For ZrSe3 (single layer), the biaxial strain in its plane is varied until the band gap equals 0.19 eV within 0.02 eV. Each run is an optB86b-vdW calculation in VASP. Calculations can be carried out for -0.8, 0, +0.8 and +1.6 % only, and at no other setting.

Run 1 at 0 %: 0.33 eV. Since the result exceeds the target and a single point gives no direction, a probe at +1.6 % follows. It returns 0.58 eV. From a straight line through the two latest results, the target falls at roughly -0.90 %. The closest available setting is -0.8 %. It yields 0.20 eV. The result meets the target of 0.19 eV within tolerance. The search ends after three runs.